### Finding a crystal with a chosen longitudinal speed of sound among crystals that contain niobium

Here 8 crystals that contain niobium are checked one at a time for a longitudinal speed of sound of 7.5 km/s, to within 0.1 km/s, using PBEsol in Quantum ESPRESSO.

We have the volume per atom for all candidates from earlier calculations. They are listed here.

| candidate | volume per atom (Å³) |
|---|---|
| K2TaNbO6 (Fm-3m) | 12.610 |
| NbWSi4 (P4/mmm) | 13.859 |
| NbVFe2Sb2 (P-4m2) | 16.370 |
| NbSe (Pm-3m) | 20.693 |
| RbNbO3 (cubic perovskite) | 13.028 |
| Li3NbS4 (P-43m) | 27.187 |
| Zr2NbSi2 (P4/mbm) | 17.309 |
| Rb2TaNbO6 (P4/mmm) | 12.987 |

We can use a trend seen before in crystals that contain niobium: a larger volume per atom mostly comes with a lower longitudinal speed of sound. It points to the next candidate. First up is Li3NbS4, with a longitudinal speed of sound of 3.3 km/s. Since the result is too low, we turn to NbWSi4, which has a smaller volume per atom (13.859 Å³). It gives 7.5 km/s. This crystal meets the target, and we stop.